Problem: at which biaxial strain in the (001) plane does the band gap of Zn2SeS (P-4m2) reach 2.628 eV, within 0.006 eV? We answer this with calculations using HSE06@PBE in GPAW. Before these calculations, all structures had been relaxed with r2SCAN. Only the settings 0, +0.75, +1.5 and +2.25 % are available for the calculations.

Start with a run at 0 %. This gives 2.679 eV. The first setting lies at the end of the range. Its value is too high. So the search continues on the one side that is left, with +1.5 %. This gives 2.624 eV.

The value matches the target within the tolerance. The search is complete after two runs. For exactly 2.628 eV, interpolation between the runs suggests about +1.391 %.